The question here is at which biaxial strain in the (001) plane the in-plane stress of Ge (diamond) reaches 2.12 GPa, within 0.20 GPa. We answer it with SevenNet-l3i5 calculations in SevenNet. Runs can be done at -2.4, -1.2, +1.2 and +2.4 %, but not at any setting in between or beyond.

A first calculation at +1.2 % yields 1.09 GPa. Physics helps here: more stretching needs more tensile stress. As the current value is too low, we move to +2.4 %. The result is 2.08 GPa. That is close enough to the target of 2.12 GPa, so the search ends after two runs.